We set out to find which pressure gives HgSe (rock salt) a lattice parameter a of 5.6050 Å, within 0.0070 Å, by calculating with PBEsol in GPAW. The choice is limited, as the calculations can be carried out only at 0, 1.5, 3, 4.5 and 6 GPa.

The first run, at 4.5 GPa, gives 5.5784 Å.

So far the value is too low. Since pressure usually shortens the lattice parameters, the next setting to try is 3 GPa, which gives 5.6094 Å.

That lies within the tolerance, and no further runs are needed.